# Crystals that contain calcium: which one has the wanted effective hole mass

Which of 13 crystals that contain calcium has an effective hole mass of 0.85 mₑ, within 0.10 mₑ? Candidates are calculated one at a time with PBE using VASP 6.6.1.

Earlier calculations give the minimum direct gap for every candidate. They are listed here.

| candidate | minimum direct gap (eV) |
|---|---|
| Ca2Zn5O7 (R3m) | 1.07 |
| Sr3CaSe4 (Cmmm) | 2.19 |
| BaCaTi2O6 (P-6m2) | 1.62 |
| SrCaF4 (R-3m) | 6.95 |
| CaLi2Si2O6 (R-3) | 3.57 |
| CaMg2Sb2 (P-3m1) | 1.38 |
| Ca6SbPCl6 (P4/mmm) | 1.76 |
| CaPbF4 (P4/mmm) | 4.80 |
| Ca2ZnCdO4 (Pm) | 1.62 |
| Ca3Al2N4 (C2/c) | 2.54 |
| Ca4Sb2O (I4/mmm) | 1.18 |
| SrCaGe (Pnma) | 0.47 |
| Ca2TeO (R-3m) | 0.67 |

Among crystals that contain calcium, a larger minimum direct gap usually goes with a larger effective hole mass. The search uses this to pick the next candidate.

The first crystal tried is SrCaF4, with an effective hole mass of 3.53 mₑ. The value is too high. The next crystal, CaLi2Si2O6, has a smaller minimum direct gap of 3.57 eV. The result is 3.66 mₑ. CaLi2Si2O6 did not follow the tendency. Its result is further from the target. The minimum direct gap is not the whole story, and the search goes on. Since that's too high, we look for a smaller minimum direct gap. For SrCaGe the minimum direct gap is 0.47 eV, and the result is 0.40 mₑ. The linear estimate for the minimum direct gap is about 0.90 eV. Of the remaining crystals, Ca2Zn5O7 is closest, at 1.07 eV. The value is 0.91 mₑ. This matches the target of 0.85 mₑ within the tolerance. The search ends with this crystal.